### Band gap across crystals that contain lutetium: progress toward a match

Which of 11 crystals that contain lutetium has a band gap of 4.066 eV, within 0.200 eV? To answer this, we calculated the band gap of the candidates one at a time, with HSE06@PBE in GPAW. Structural relaxation had already been carried out with PBE before these values were calculated.

For each candidate we already had the mean atomic mass, as shown in the following table.

| candidate | structure | mean atomic mass (u) |
|---|---|---|
| LaLuCl2O2 | Imma | 69.5 |
| LuNbO4 | P-4m2 | 55.3 |
| Lu3GaO6 | R3 | 69.1 |
| Lu4Te3O3 | Cm | 113.1 |
| LuNbO4 | Cmmm | 55.3 |
| LuAl6GaO12 | R3 | 29.9 |
| CsRbLu2Se4 | C2/m | 110.5 |
| La5LuO9 | P3m1 | 67.6 |
| LaLuAl2O6 | I-42m | 46.4 |
| LuY2Bi3O9 | P31m | 74.9 |
| LuIn3O6 | Cm | 61.5 |

Within crystals that contain lutetium, earlier results show the mean atomic mass and the band gap moving in opposite directions for the most part, with a higher mean atomic mass mostly meaning a smaller band gap, and this informed the order of the search. We began with CsRbLu2Se4 and obtained a band gap of 2.829 eV. The result was too low. We therefore chose a candidate with a lower mean atomic mass, LuY2Bi3O9 with 74.9 u, and obtained 3.349 eV. Since the value lay below the target, the next candidate was LuIn3O6, which has a lower mean atomic mass of 61.5 u, and its calculation returned 3.030 eV. The value for LuIn3O6 went the wrong way, contrary to the rule we had assumed, so other influences besides the mean atomic mass must play a part. We kept searching. With the value below the target, we moved to LaLuAl2O6, whose mean atomic mass of 46.4 u is lower, and found 5.619 eV. This is too high, so we turned next to a crystal with a higher mean atomic mass, namely LuNbO4 (P-4m2), whose mean atomic mass is 55.3 u. It gave 3.947 eV. The search therefore stopped with this crystal as the one being looked for.